Adjusting the biaxial strain in the (11-20) plane to set the mean nearest-neighbour distance of BaSb2O6 (P-31m)

Calculations at the PBEsol level in CP2K 2026.2 were used to locate the biaxial strain in the (11-20) plane at which BaSb2O6 (P-31m) attains a mean nearest-neighbour distance of 2.1091 Å, to within 0.0020 Å. Runs can be carried out only at -3.6, -2.4, -1.2 and 0 %, with no intermediate settings.

We began at -3.6 %, which yields 2.1046 Å.

So far the value is too low. It is known that stretching a crystal usually moves its atoms apart, and the search therefore continues with -1.2 %, for which we obtain 2.1202 Å.

According to a linear estimate from the last two runs, the target is reached at about -2.9 %. At -2.4 %, the closest available setting, we find 2.1122 Å.

No available setting reproduces 2.1091 Å within the tolerance. The results for the neighbouring settings -3.6 % and -2.4 % enclose the target, and the one for -2.4 %, 2.1122 Å, comes closest. Interpolating linearly between them places the target at about -2.9 %.